# Finding the biaxial strain in the (001) plane that gives Mg2Zn5CdO8 (Cm) a target density

We determine the biaxial strain in the (001) plane at which Mg2Zn5CdO8 (Cm) has a density of 5.175 g/cm³. The tolerance is 0.004 g/cm³. Calculations use PBEsol as implemented in VASP. Calculations are available only at -1, -0.5, 0, +0.5 and +1 %.

We start at +0.5 %. This gives 5.153 g/cm³. The result to date is too low. The next step follows from the fact that stretching a crystal usually lowers its density. Setting -0.5 % gives 5.195 g/cm³. The last two runs define a straight line. This line meets the target at about -0.02 %. We use 0 %, the nearest available setting, and obtain 5.174 g/cm³. The target, 5.175 g/cm³, is thus met within the tolerance. In total the search took three runs.